### Tuning the lattice parameter a of Cs2CdSnBr5Cl (Amm2) by pressure

For Cs2CdSnBr5Cl (Amm2), the pressure that gives a lattice parameter a of 5.57 Å, within 0.02 Å, is sought with PBEsol calculations in GPAW. Available settings for runs: 0, 2, 4 and 6 GPa, and none in between.

At 0 GPa, the result is 5.69 Å. The current value is too high. As pressure usually shortens the lattice parameters, the search steps to 4 GPa and obtains 5.46 Å. A straight line through the last two runs reaches the target at about 2.1 GPa. The nearest available setting, 2 GPa, gives 5.56 Å. This is within tolerance of the target, 5.57 Å, and the search ends after three runs.